Calculations with LDA in CP2K 2026.2 were run on 12 films with (10-10) faces, one at a time, to find one whose electron affinity reached 4.01 eV within 0.08 eV. The calculations started from structures already relaxed with PBEsol.

The table below records the band gap of the candidates, taken from earlier calculations.

| candidate | crystal structure | film | band gap (eV) |
|---|---|---|---|
| In6PN5(10-10) | P31m | 5.5 Å | 0.7 |
| ZnS(10-10) | P6_3mc | 10.9 Å | 0.8 |
| GaN(10-10) | – | 8 Å, Ga at the surface | 1.6 |
| GaAs(10-10) | wurtzite | 6.9 Å | 1.0 |
| ScAl2InO6(10-10) | P-3m1 | 11.2 Å | 1.8 |
| AlInCu2O4(10-10) | P-3m1 | 8.0 Å | 0.4 |
| Ga2BN3(10-10) | – | 8 Å, B at the surface | 2.2 |
| ScGaN2(10-10) | R-3m | 3.6 Å | 0.9 |
| SnC(10-10) | wurtzite | 6.1 Å, H-capped | 2.5 |
| AlInO3(10-10) | P6_3/mmc | 8.5 Å | 1.3 |
| AlN(10-10) | wurtzite | 5.4 Å | 2.7 |
| KTlCl2(10-10) | P-3m1 | 7.5 Å | 3.5 |

The next candidate was chosen using earlier results for films with (10-10) faces, in which a larger band gap mostly came with a smaller electron affinity.

A first calculation on ZnS(10-10) gave an electron affinity of 4.26 eV. Since the value was too high, the next candidate needed a larger band gap. GaAs(10-10), at 1.0 eV, was run and gave 4.01 eV. The value fell within the tolerance, so the search ended with this crystal.